# Which of the crystals of space group Cm that contain arsenic reaches the wanted minimum direct gap

Among 8 crystals of space group Cm that contain arsenic, the one with a minimum direct gap of 0.48 eV, within 0.06 eV, was sought by calculating one candidate after another with r2SCAN+D3(BJ)-ATM in the unnamed plane-wave code.

The table below lists the formation energy of each candidate, as known from earlier calculations.

| candidate | formation energy (eV/atom) |
|---|---|
| AlGa3As2P2 | −0.528 |
| AlGaIn2AsP3 | −0.465 |
| Al7AsP6 | −0.712 |
| In7AsP6 | −0.366 |
| AlIn5As2P4 | −0.416 |
| AlGaIn4As6 | −0.417 |
| Ga7AsP6 | −0.509 |
| AlGaIn2Sb3As | −0.260 |

Since earlier results for crystals of space group Cm that contain arsenic mostly pair a higher formation energy with a smaller minimum direct gap, candidates were chosen with this in mind.

1. The first calculation, for Al7AsP6, gives a minimum direct gap of 2.13 eV.
2. Since the result lies above the target, the next candidate has a higher formation energy. It is In7AsP6, at −0.366 eV/atom, and it gives 0.92 eV.
3. To bring the value down, the search moves to a higher formation energy and takes AlGaIn2Sb3As (−0.260 eV/atom), which gives 0.46 eV.

The value is close enough to 0.48 eV to identify this crystal as the one sought, after three runs.